## Matching a wanted band gap within a set of crystals that contain gallium

Target: a band gap of 0.40 eV, with a tolerance of 0.07 eV. Candidates: 14 crystals that contain gallium. Each is calculated in turn with PBE in GPAW 26.7.0. The crystal structures had been relaxed with PBE+D3(BJ) before these calculations.

The mean atomic mass of each candidate is already known and listed below:

| candidate | structure | mean atomic mass (u) |
|---|---|---|
| Ga3InSe3S | P3m1 | 74 |
| GaInSeS | R3m | 74 |
| GaSbAs2 | P3m1 | 85 |
| Ga12Te9Se2S | P31m | 91 |
| Ga4Se3S | P3m1 | 68 |
| GaInSeS | P-3m1 | 74 |
| VGaSe2S2 | P-6m2 | 57 |
| Ga4Te3Se | P3m1 | 93 |
| Ga2Tl2TeSe3 | P3m1 | 114 |
| Ga3InTeSe3 | P3m1 | 86 |
| ScGaO3 | P3m1 | 33 |
| Ga2In2TeSe3 | P3m1 | 92 |
| GaInS2 | P-3m1 | 62 |
| LiGaH4O4 | P2/m | 14 |

We choose candidates with one rule in mind: in earlier results for crystals that contain gallium, those with a higher mean atomic mass mostly had a smaller band gap. The first candidate is LiGaH4O4, with a band gap of 3.30 eV. That result is too high, so a crystal with a higher mean atomic mass comes next: Ga4Te3Se, whose mean atomic mass is 93 u. It gives 0.28 eV. Following a straight line through the last two points, we look for a mean atomic mass near 90 u. That leads to Ga12Te9Se2S (91 u), with a result of 0.36 eV. That matches the target within the tolerance. This crystal is the one we were looking for.